**Searching among films that contain tellurium for a given ionisation energy**

Among 9 films that contain tellurium, we seek one with an ionisation energy of 4.81 eV (within 0.05 eV). Candidates are calculated singly, with LAK in VASP, until one meets this. Before these calculations, the structures were relaxed with PBEsol.

Earlier calculations give the band gap for every candidate, as set out in the following table.

| candidate | crystal structure | film | band gap (eV) |
|---|---|---|---|
| Sn3Te2Se(10-10) | P-3m1 | 15.1 Å | 0.2 |
| Ge2Sb2Te5(100) | P-1 | 10.2 Å | 0.2 |
| GaTlTe2(101) | I4/mcm | 5.3 Å | 1.1 |
| Pb3Te2Se(110) | I4/mmm | 12.7 Å | 1.4 |
| BeTe(110) | zinc blende | 6.0 Å | 1.7 |
| Cd5Te2S3(110) | – | 10 Å, Te at the surface | 1.4 |
| ZnCdTeSe(11-20) | P3m1 | 4.3 Å | 2.8 |
| Pb5TeSe2S2(11-20) | R-3m | 8.6 Å | 1.5 |
| Hg2TeSe(110) | – | 9 Å, Te at the surface | 0.8 |

Since earlier results for films that contain tellurium show the ionisation energy mostly to be higher when the band gap is larger, the candidates are chosen with this in mind.

1. We start with Cd5Te2S3(110). Its ionisation energy is 5.06 eV.
2. The result is above the target. We therefore move to a smaller band gap and take GaTlTe2(101) (1.1 eV), which gives 4.96 eV.
3. The last two results, taken on a straight line, point to a band gap of about 0.6 eV. We therefore take Hg2TeSe(110), whose band gap of 0.8 eV is nearest, and obtain 4.85 eV.

Hg2TeSe(110) meets the target with 4.85 eV, after three runs.